Using r2SCAN in VASP 6.6.1, we look for the pressure at which K2TiMoO6 (P4/mmm) has a volume per atom of 11.89 Å³, give or take 0.06 Å³. Only the settings 0, 5, 10, 15 and 20 GPa can be used for runs.

At 0 GPa, the first calculation gives 12.07 Å³. The next run uses 5 GPa. It was chosen because the value so far is too high and because pressure lowers the volume per atom. The result is 11.75 Å³. The workflow stops here and reports that no setting reaches the target. The target of 11.89 Å³ lies between the results of the adjacent settings 0 GPa and 5 GPa, and neither is within the tolerance. Of the two, 5 GPa is closer, giving 11.75 Å³. A linear estimate between them suggests about 2.8 GPa.